This entry searches 12 crystals that contain aluminium for a mean nearest-neighbour distance of 2.389 Å within 0.030 Å, calculating one candidate at a time by SevenNet-0 in SevenNet.

Known beforehand is the mean atomic mass of each candidate. It is listed here.

```
candidate	structure	mean atomic mass (u)
TaAlO4	P2/c	45
Al2GaBP4	P3m1	32
Al2Ga3InP6	P3m1	47
Al2GaAs3	Immm	58
AlGa2InAs4	Cm	73
AlSb	Pmmn	74
Al3In2P4N	R3m	45
ScAlGaInO6	Cm	35
AlAuPd6	P4/mmm	108
Sc2AlBiO6	R3	42
Al3CoIr2	C2/m	87
Mn3Al3Rh2	P-6m2	56
```

In earlier results for crystals that contain aluminium, crystals with a higher mean atomic mass mostly had a larger mean nearest-neighbour distance. I rely on this when picking the next candidate.

1. For Mn3Al3Rh2, the first candidate, the result is 2.512 Å.
2. Too high. I therefore pick Al2Ga3InP6, whose mean atomic mass is lower at 47 u, and obtain 2.393 Å.

The search is complete after two runs, since this is the crystal sought.